To find which of 16 crystals that contain tantalum has a Debye temperature of 330.09 K within 10.00 K, candidates are calculated singly with PBEsol in the unnamed code. Earlier calculations provide the mean nearest-neighbour distance of all candidates. They are listed here.

| candidate | structure | mean nearest-neighbour distance (Å) |
|---|---|---|
| Ta3Mo2 | R-3m | 2.74 |
| TaNb2 | cubic Laves | 2.83 |
| Ta2NbN3 | Amm2 | 2.21 |
| Ta2S5 | Cmmm | 2.37 |
| TiTaCu | P4/nmm | 2.67 |
| Zr2TaSiC4 | P3m1 | 2.03 |
| Ta2VN3 | R32 | 2.15 |
| K2TaBiO6 | P4/mmm | 2.18 |
| Ti3TaMn4 | C2/m | 2.55 |
| Y2TaP3O | Immm | 2.39 |
| Ta3WN4 | P-6m2 | 2.20 |
| TaSiSb | P4/nmm | 2.69 |
| Ti2TaMoSi4 | Pmm2 | 2.59 |
| TaRe2 | CdI2 type | 2.70 |
| TaGaN2 | P3m1 | 1.98 |
| HfTaWC3 | Imm2 | 2.21 |

Earlier results for crystals that contain tantalum show that those with a larger mean nearest-neighbour distance mostly have a lower Debye temperature. This trend guided the choice of candidates.

First, HfTaWC3 is calculated: 570.81 K.

With the value too high, the next candidate is Ta3Mo2, with a larger mean nearest-neighbour distance (2.74 Å). It yields 320.72 K.

This is the crystal that was looked for, and the search ends.